Finding the strain along [010] under uniaxial stress that gives TiVWGe6 (P2) a target transverse strain

At which strain along [010] under uniaxial stress does the transverse strain of TiVWGe6 (P2) reach -0.31 %, within 0.08 %? We answer this with MACE-MPA-0 calculations in MACE 0.3.16. Only -2.4, -1.2, +1.2 and +2.4 % can be chosen as settings for a run.

The first run, at -1.2 %, gives 0.40 %. The value so far is too high. Since a crystal that is stretched in one direction usually shrinks across it, the next run uses +2.4 %, which gives -0.67 %. Fitting a straight line through the last two results gives about +1.2 %. The next run is at +1.2 %, as close as we can get, and it gives -0.35 %. That is within the tolerance, and the search ends here.